The mean nearest-neighbour distance of Ge (P6_3/mmc) as a function of the biaxial strain in the (0001) plane

To determine the biaxial strain in the (0001) plane at which Ge (P6_3/mmc) attains a mean nearest-neighbour distance of 2.439 Å, within 0.002 Å, a series of PET-OMAD-S calculations was carried out in UPET. Only the settings -2, -1, 0, +1 and +2 % can be examined, as the runs are restricted to these values.

A first run at 0 % produces 2.453 Å. Because stretching a crystal usually moves its atoms apart, a result that is too high points to the side of the range where −1 % lies, and the run at that setting gave 2.438 Å.

That result falls within the tolerance, which brought the search to an end. An interpolation between the calculated points places an exact value of 2.439 Å near −0.93 %.